Among 14 crystals of four elements, which one comes to an elastic constant C13 of 168 GPa, within 6 GPa? To find out, r2SCAN calculations are run in the unnamed plane-wave code, one crystal at a time. Here are the volumes per atom of all candidates, taken from earlier calculations.

| candidate | structure | volume per atom (Å³) |
|---|---|---|
| Y2AlGaO6 | R3 | 10.6 |
| Nb2WCN2 | P3m1 | 10.8 |
| LiAuB2C2 | P-3m1 | 10.9 |
| HfTi2CN2 | P-3m1 | 10.5 |
| AgPdSnSb | P3m1 | 22.1 |
| ZrPtRuSi2 | I-4m2 | 15.6 |
| Ba3ZrSn2O9 | P-3m1 | 14.3 |
| Au2HgSiTe4 | I-42m | 31.0 |
| ScAl2GaN4 | P4/mmm | 9.4 |
| HfNb2WN4 | P-6m2 | 10.7 |
| TiAlIrRu | P4mm | 14.0 |
| Al3Ga2InN6 | P31m | 11.5 |
| Mg6Zn2BN | P4/mmm | 17.0 |
| ZnAlGaSe4 | I-4 | 24.2 |

Earlier results for crystals of four elements show that those with a larger volume per atom mostly have a lower elastic constant C13. This guides the choice of the next candidate.

The search begins with Y2AlGaO6, whose elastic constant C13 is 83 GPa. Since the value lies below the target, we take ScAl2GaN4, whose volume per atom is smaller at 9.4 Å³. Its result is 171 GPa. That matches the target 168 GPa within the tolerance, and the search ends after two runs.